I search 12 crystals of space group C2/m for a formation energy of -2.85 eV/atom, within 0.10 eV/atom. Each candidate gets its own r2SCAN calculation in VASP.

Earlier calculations give the mean nearest-neighbour distance for each candidate, listed below.

```
candidate   mean nearest-neighbour distance (Å)
YGaO3                                     2.014
TiAl6W                                    2.680
Ni2Pt2W                                   2.595
Hf2Zn2GeO8                                1.956
YScGaN3                                   2.111
HfTa3O8                                   2.024
Hf2Ta3C5                                  2.246
WPb2O5                                    1.987
Zr2W3Si4                                  2.615
ScInO3                                    2.057
Al4CuRh                                   2.612
ZrHf2C3                                   2.320
```

The choice follows a trend from earlier results for crystals of space group C2/m: a larger mean nearest-neighbour distance mostly comes with a higher formation energy.

I start with Al4CuRh, which gives -0.45 eV/atom.

Too high, so I move to a smaller mean nearest-neighbour distance. YGaO3 has 2.014 Å and comes out at -2.88 eV/atom.

This meets the target -2.85 eV/atom within the tolerance, and the search ends with this crystal.